Selection among crystals that contain magnesium by Young's modulus

This search looks for a crystal with a Young's modulus of 80.7 GPa, within 6.0 GPa, among 12 crystals that contain magnesium. Each candidate is calculated separately with MACE-MPA-0 as implemented in MACE.

For each candidate, the volume per atom from earlier calculations is given in the following table.

```json
[
  {"candidate": "Mg2Sc6O", "structure": "Fm-3m", "volume per atom (Å³)": 21.11},
  {"candidate": "MgHgTe2", "structure": "P6_3mc", "volume per atom (Å³)": 35.85},
  {"candidate": "MgCuO2", "structure": "R3m", "volume per atom (Å³)": 11.98},
  {"candidate": "MgZnO2", "structure": "R3m", "volume per atom (Å³)": 12.30},
  {"candidate": "Mg2Pt", "structure": "antifluorite", "volume per atom (Å³)": 20.40},
  {"candidate": "LuMgZn2", "structure": "Heusler", "volume per atom (Å³)": 19.38},
  {"candidate": "Mg4ZnS5", "structure": "I4/m", "volume per atom (Å³)": 17.51},
  {"candidate": "MgHgSe2", "structure": "P3m1", "volume per atom (Å³)": 29.07},
  {"candidate": "Mg3Cd5SeS7", "structure": "P3m1", "volume per atom (Å³)": 25.58},
  {"candidate": "Mg3CoF8", "structure": "Cmmm", "volume per atom (Å³)": 11.65},
  {"candidate": "MgSnO3", "structure": "cubic perovskite", "volume per atom (Å³)": 13.01},
  {"candidate": "Mg4TiSnO8", "structure": "F-43m", "volume per atom (Å³)": 11.25}
]
```

Within crystals that contain magnesium, earlier results associate a larger volume per atom mostly with a lower Young's modulus, which guides the choice.

The search begins with Mg4TiSnO8, which gives 181.1 GPa. As the result lies above the target, Mg3Cd5SeS7 is chosen next for its larger volume per atom of 25.58 Å³. It yields 41.3 GPa. A straight line through the last two results places the target at a volume per atom of about 21.54 Å³. Of the remaining candidates, Mg2Sc6O comes closest, at 21.11 Å³, and gives 82.1 GPa. The result agrees with the target of 80.7 GPa within the tolerance, and this crystal is therefore the one that was sought.